Tuning ZrSe2 (CdI2 type) to a set electron affinity through the number of layers

For ZrSe2 (CdI2 type), the number of layers is changed until the electron affinity comes to 5.034 eV, within 0.007 eV. Method: HSE06. Program: VASP. Structures were relaxed with PBE+D3(BJ) before these calculations. Runs are available only at 1, 2, 3 and 4 layers.

At 3 layers, the first run gives 5.079 eV.
This is above the target. To find the direction, a second run is made at 1 layer. It gives 4.966 eV.
The runs at 1 layer and 3 layers are on either side of the target. The next one is at 2 layers and gives 5.038 eV.
That is close enough to 5.034 eV. Search done after three runs.

The runs above are collected in the following table, oldest first.

```
layers,electron affinity (eV)
3,5.079
1,4.966
2,5.038
```